This entry tracks the search for the pressure that brings the lattice parameter a of SnS2 (P6_3mc) to 3.5925 Å, within 0.0040 Å, using MACE-MPA-0+D3(BJ) calculations in MACE 0.3.16. Runs exist for 0, 2, 4, 6 and 8 GPa and for no other settings.

The first run, at 4 GPa, gives 3.6138 Å. The value so far is too high. Since pressure usually shortens the lattice parameters, the next setting to try is 6 GPa, which gives 3.5939 Å. This lands within the tolerance around the target of 3.5925 Å, so no further runs are needed.